Screening crystals of space group R-3m for a target elastic constant C12

Objective: one of 9 crystals of space group R-3m with an elastic constant C12 of 172.1 GPa, to within 5.0 GPa. Method: PET-OMat-S in UPET 0.3.1, one candidate per run. Previously calculated mean nearest-neighbour distances for all candidates are as follows.

```
candidate   mean nearest-neighbour distance (Å)
Hf2Nb3N5                                 2.2300
Li4SeS                                   2.4975
CrAgSe2                                  2.6548
Pt4GeS5                                  2.5296
CoCuS2                                   2.3507
TlPb                                     3.5169
Be2GaCo4Ge                               2.3635
TiWSi2                                   2.5198
Na6SeC                                   2.6806
```

Candidates are ordered using a trend found earlier for crystals of space group R-3m, in which a larger mean nearest-neighbour distance mostly goes with a lower elastic constant C12. The search starts with Be2GaCo4Ge: 135.2 GPa. The value falls short of the target. Hf2Nb3N5, whose mean nearest-neighbour distance is smaller at 2.2300 Å, is calculated next. It gives 174.3 GPa. The crystal therefore matches the target of 172.1 GPa within tolerance, after two runs.